Which of 8 crystals that contain phosphorus has an effective hole mass of 0.164 mₑ, within 0.006 mₑ? Candidates were calculated one after another with PW91 in FLEUR. The crystal structures used here had previously been relaxed with PBE. As a starting point, the following table gives the minimum direct gap of each candidate from earlier calculations.

```
candidate         minimum direct gap (eV)
GaBP2 (R3m)                         0.793
Al3BAs2P2 (Pmm2)                    0.724
Li4PH (I4_1/a)                      1.685
Al5As2P3 (I-4m2)                    1.591
AlGa2AsP2 (P3m1)                    1.133
AlGa2As2P (P3m1)                    0.743
GaBP2 (P-4m2)                       0.778
BaCd2P2 (P-3m1)                     0.719
```

Guided by earlier results for crystals that contain phosphorus, candidates were chosen on the basis that a larger minimum direct gap mostly goes with a larger effective hole mass among them.

We began with Al5As2P3, whose effective hole mass comes out as 0.325 mₑ.

Being too high, the value calls for a smaller minimum direct gap. For AlGa2AsP2, with 1.133 eV, the result is 0.173 mₑ.

With the value above the target, we turned to GaBP2 (R3m), whose minimum direct gap is smaller at 0.793 eV, giving 0.276 mₑ.

For GaBP2 (R3m), the value departs from the target despite the rule of thumb, showing that the minimum direct gap is not all that matters. We proceeded with the search. Next, BaCd2P2 was chosen for its smaller minimum direct gap of 0.719 eV, since the previous value was too high. It yields 0.164 mₑ.

No other candidates were needed, because this crystal meets the target of 0.164 mₑ within the tolerance.